Calculations with PBEsol in GPAW 26.7.0 are used to find the pressure at which the volume per atom of CeRuPO (P4/nmm) matches 14.182 Å³, with a tolerance of 0.090 Å³. Runs were possible at 0, 5, 10, 15 and 20 GPa only, and the discussion below is confined to these settings.

As a starting point, the calculation at 0 GPa gives 15.562 Å³. At 10 GPa, the calculation gives 14.547 Å³. This setting was selected because the preceding value was too high and because pressure lowers the volume per atom. The straight line defined by the last two results crosses the target at roughly 13.6 GPa. The run at 15 GPa, the nearest setting, gives 14.163 Å³. This meets the target: at 15 GPa, the value is 14.163 Å³, after three runs in total.